The biaxial strain in the (0001) plane at which the mean nearest-neighbour distance of TaNbC2 (P-6m2) reaches 2.2863 Å, within 0.0010 Å, is sought by calculations with PBE in GPAW 26.7.0. No settings other than -1.5, -0.75, 0, +0.75 and +1.5 % were considered in the runs.

Starting at −1.5 %, a value of 2.2571 Å is obtained.

So far the value is too low. 0 % is tried next, since stretching a crystal usually moves its atoms apart. It gives 2.2714 Å.

Linear estimation from the last two results gives about +1.56 %. At +1.5 %, the nearest setting available, 2.2860 Å is obtained.

The target is thus met within the tolerance after three runs.